## Pressure and the lattice parameter a of Ti (hcp): locating a target value

Find the pressure for which the lattice parameter a of Ti (hcp) equals 2.896 Å, within 0.005 Å. The calculations use PBE and run in Quantum ESPRESSO. The allowed settings are 0, 5, 10 and 15 GPa. We cannot run a calculation at any other setting.

Start with 0 GPa. The calculation returns 2.938 Å.

The value so far is too high. We know that pressure usually shortens the lattice parameters. So the next setting is 10 GPa, on the side this points to. It gives 2.862 Å.

By a linear estimate, the target is reached at about 5.5 GPa. We take 5 GPa, the nearest setting. The run gives 2.897 Å.

This is within the tolerance, so the search ends.